The goal is to find, among 11 crystals of space group Cmmm that contain oxygen, a crystal with a density of 4.26 g/cm³. A deviation of 0.10 g/cm³ is accepted. The density of each candidate is computed separately with r2SCAN in the unnamed code. The following table gives the mean atomic mass of all candidates. These values were available before the search.

| candidate | mean atomic mass (u) |
|---|---|
| Si2GeSnO8 | 31.29 |
| TiSiO4 | 23.32 |
| InWO4 | 60.44 |
| TiGeO4 | 30.75 |
| Na6CuAuO4 | 38.54 |
| BaCaZr2O6 | 45.59 |
| TiSnO4 | 38.43 |
| YNbO4 | 40.97 |
| NbSiO4 | 30.83 |
| LuMoO4 | 55.82 |
| Ba2SrSn3O9 | 57.49 |

Within crystals of space group Cmmm that contain oxygen, the mean atomic masses and densities from earlier results mostly rise together. A higher mean atomic mass thus points to a higher density. This guides which candidate is tried next. Candidate one is Ba2SrSn3O9. Its calculated density is 6.89 g/cm³. Too high, so we move to a lower mean atomic mass. The candidate is Si2GeSnO8, at 31.29 u. The calculation yields 5.66 g/cm³. The target is lower than this result. A candidate with a lower mean atomic mass is therefore chosen. TiSiO4, at 23.32 u, gives 4.26 g/cm³. The tolerance is met by this crystal. The search took three runs in total.